The biaxial strain in the (100) plane at which the lattice thermal conductivity at 300 K of Ga2Ru (Fddd) reaches 6.9 W/(m K), within 0.1 W/(m K), was determined by calculations with r2SCAN in the unnamed plane-wave code. The settings at which runs are possible are limited to -2, -1, 0 and +1 %.

A value of 7.8 W/(m K) was obtained from the first run, at 0 %. Too high a value was obtained, and one run does not show which way to go. A second run at −2 % gave 9.6 W/(m K). A straight line through the last two results gives about +1.0 % for the target. The nearest available setting is +1 %, which gave 6.9 W/(m K). The search was finished after three runs: at +1 %, 6.9 W/(m K) was obtained, which meets the target of 6.9 W/(m K).